# Finding the strain along [0001] under uniaxial stress that gives AlAgO2 (P6_3/mmc) a target mean nearest-neighbour distance

This workflow looks for the strain along [0001] under uniaxial stress that brings the mean nearest-neighbour distance of AlAgO2 (P6_3/mmc) to 1.985 Å, with a tolerance of 0.001 Å. The calculations use PET-OMAD-S in UPET. No run can be made at settings other than 0, +1, +2 and +3 %.

At 0 %, the first calculation gives 1.963 Å. Because stretching a crystal usually moves its atoms apart, and the value so far is too low, the workflow moves to +1 %. This run gives 1.970 Å. A linear estimate from the last two results places the target near +3.1 %. The next run is therefore at +3 %, the closest setting available, and it gives 1.984 Å. This result is within the tolerance, so the search ends here.

For reference, the following table gives each run in sequence, as it was performed.

```
strain (%),mean nearest-neighbour distance (Å)
0,1.963
1,1.970
3,1.984
```